We search 10 crystals that contain sodium for a crystal with a density of 4.0 g/cm³, accepting deviations up to 0.1 g/cm³. Each candidate is calculated separately with PBE in VASP 6.6.1.

The following table lists the mean atomic mass of each candidate, which is already known.

| candidate | mean atomic mass (u) |
|---|---|
| Na3Nb (Cu3Au type) | 40.5 |
| Na3F2 (P-3m1) | 21.4 |
| NaAl6 (Im-3m) | 26.4 |
| Na3SF (P2_1) | 24.0 |
| NaH (R3m) | 12.0 |
| Na2Hg (antifluorite) | 82.2 |
| NaWSe3 (Cmmm) | 88.7 |
| Na3Ti (Cu3Au type) | 29.2 |
| Na3Te2 (P-3m1) | 64.8 |
| Na3TeH (Cm) | 39.5 |

In earlier results for crystals that contain sodium, those with a higher mean atomic mass have mostly shown a higher density too, and the selection of candidates relies on this.

As the first candidate we take Na3TeH. Its density comes out at 3.0 g/cm³. To raise the value toward the target, a crystal with a higher mean atomic mass is chosen next: Na3Te2, at 64.8 u, which gives 3.3 g/cm³. This is too low, so the next candidate should have a higher mean atomic mass. We choose Na2Hg, whose mean atomic mass is 82.2 u, and obtain 4.0 g/cm³. This lies within the tolerance around the target of 4.0 g/cm³, so this crystal is the one sought, found after three runs.